## NbN (NiAs type): setting the volume per atom with the biaxial strain in the (0001) plane

At what biaxial strain in the (0001) plane does the volume per atom of NbN (NiAs type) come to 10.991 Å³, within 0.030 Å³? Calculations with PBE in CP2K answer this. The available settings are limited to -2, -1, 0, +1 and +2 %.

The first run, at 0 %, gives 10.846 Å³. Our current value is too low, and stretching a crystal usually gives it more volume. The search therefore moves to +1 %, which gives 11.009 Å³. That is within the tolerance, so the search ends here. An interpolation between the runs puts exactly 10.991 Å³ at about +0.89 %.